**Screening films with (110) faces for a wanted ionisation energy**

The question for this entry: which of 13 films with (110) faces has an ionisation energy of 6.93 eV, within 0.10 eV? We calculate the ionisation energy with HSE06@PBE in GPAW, one candidate at a time. The atomic positions and cell shapes used here were obtained earlier with r2SCAN.

Earlier calculations give the band gap for each candidate, as listed below.

```json
[
  {"candidate": "LiCl(110)", "crystal structure": "rock salt", "film": "7.2 Å", "band gap (eV)": 6.4},
  {"candidate": "SiGe2Sn(110)", "crystal structure": "I-42d", "film": "8.4 Å, H-capped", "band gap (eV)": 1.7},
  {"candidate": "ZnS(110)", "crystal structure": "zinc blende", "film": "9.5 Å", "band gap (eV)": 3.5},
  {"candidate": "AlN(110)", "crystal structure": "zinc blende", "film": "4.7 Å", "band gap (eV)": 2.9},
  {"candidate": "Ga2InP3(110)", "crystal structure": "Cmc2_1", "film": "7.7 Å", "band gap (eV)": 2.5},
  {"candidate": "CsKF2(110)", "crystal structure": "P4/mmm", "film": "5.7 Å", "band gap (eV)": 6.1},
  {"candidate": "TlI(110)", "crystal structure": "CsCl type", "film": "5.9 Å", "band gap (eV)": 2.6},
  {"candidate": "InAgS2(110)", "crystal structure": "I-42d", "film": "4.2 Å", "band gap (eV)": 3.1},
  {"candidate": "GaAs(110)", "crystal structure": "zinc blende", "film": "16.0 Å", "band gap (eV)": 1.5},
  {"candidate": "SrC2(110)", "crystal structure": "I4/mmm", "film": "11.6 Å", "band gap (eV)": 3.0},
  {"candidate": "Al4CO4(110)", "crystal structure": "Cmc2_1", "film": "9.6 Å", "band gap (eV)": 1.0},
  {"candidate": "NaSbO2(110)", "crystal structure": "C2/c", "film": "9.2 Å", "band gap (eV)": 2.8},
  {"candidate": "K2NaAlF6(110)", "crystal structure": "Fm-3m", "film": "8.6 Å", "band gap (eV)": 7.4}
]
```

Earlier results for films with (110) faces show that those with a larger band gap mostly have a higher ionisation energy. We use this to guide the choice among the candidates.

We begin with TlI(110) and obtain 6.00 eV. The result is below the target. We move to a larger band gap and pick ZnS(110) (3.5 eV), which gives 6.84 eV. That is within the tolerance, so this is the crystal we were looking for.